# Which of the crystals that contain platinum has the wanted minimum direct gap

Goal: which of 8 crystals that contain platinum has a minimum direct gap of 1.18 eV, within 0.02 eV? Minimum direct gap calculated one candidate at a time, with HSE06 in VASP 6.6.1. Before these runs, all structures were relaxed with r2SCAN+rVV10. Candidates and their mean atomic mass, known in advance:

| candidate | structure | mean atomic mass (u) |
|---|---|---|
| HfPt2SnSe8 | P2/m | 109.9 |
| PtO2 | CdI2 type | 75.7 |
| PtSnSe4 | C2/m | 104.9 |
| PtS2 | P6_3mc | 86.4 |
| PtSn3SeS7 | P3m1 | 71.2 |
| TiPt2S6 | P-31m | 70.0 |
| PtS2 | CdI2 type | 86.4 |
| HfPtSe4 | C2/m | 114.9 |

We pick using a trend seen before in crystals that contain platinum. Those with a higher mean atomic mass mostly have a smaller minimum direct gap. The trend is not assumed beyond crystals that contain platinum.

Started with PtS2 (P6_3mc). Got 1.93 eV. Too high. Next comes PtSnSe4, whose mean atomic mass is higher at 104.9 u. Its result is 1.55 eV. The value is too high. With a higher mean atomic mass of 114.9 u, HfPtSe4 is next and gives 1.18 eV. That matches the target of 1.18 eV. This is the crystal we looked for.